### Selecting a crystal with a target shear modulus from crystals of space group Imm2

To identify a crystal with a shear modulus of 29.10 GPa (tolerance 0.60 GPa) among 9 crystals of space group Imm2, PET-OMAD-S+D3(BJ) calculations were run in UPET 0.3.1 for one candidate at a time. The table below gives the volume per atom for each candidate, as obtained in previous calculations.

| candidate | volume per atom (Å³) |
|---|---|
| GaB2Sb2As | 18.7 |
| GaIn2Sb3 | 31.3 |
| Al2In5As6N | 23.8 |
| Zn5TeSeS3 | 20.8 |
| Al3In2As4P | 23.6 |
| Ga3SbAsP | 22.8 |
| Mg5Te2Se2S | 27.0 |
| ZnCd2S3 | 22.1 |
| AlGaInP3 | 21.3 |

Earlier results for crystals of space group Imm2 had shown a tendency for those with a larger volume per atom to have a lower shear modulus, and the search made use of this.

The search began with Ga3SbAsP, which gave 35.27 GPa. Since the value exceeded the target, the next candidate had a larger volume per atom. This was Al2In5As6N (23.8 Å³), which gave 29.24 GPa. This matched the target of 29.10 GPa within the tolerance, so this crystal was the one being looked for.